The aim is to establish the biaxial strain in the (100) plane for which the volume per atom of In3Sb2As (I-4m2) lies within 0.1 Å³ of 32.8 Å³. To this end, runs at several settings were made with PBEsol in VASP. The available settings are restricted to -0.75, 0, +0.75 and +1.5 %, and no intermediate values can be computed.

The initial run is made at −0.75 %. It gives 32.2 Å³. The value obtained so far is too low. Since stretching a crystal usually gives it more volume, the next run is made at 0 %, which gives 32.5 Å³. According to a straight line through the last two points, the target lies at about +0.75 %. Of the available settings, +0.75 % is nearest. It yields 32.8 Å³. This value lies within the tolerance, so no further runs are needed.

The runs described above are listed below in the order in which they were carried out.

```
strain (%)  volume per atom (Å³)
−0.75                       32.2
0                           32.5
0.75                        32.8
```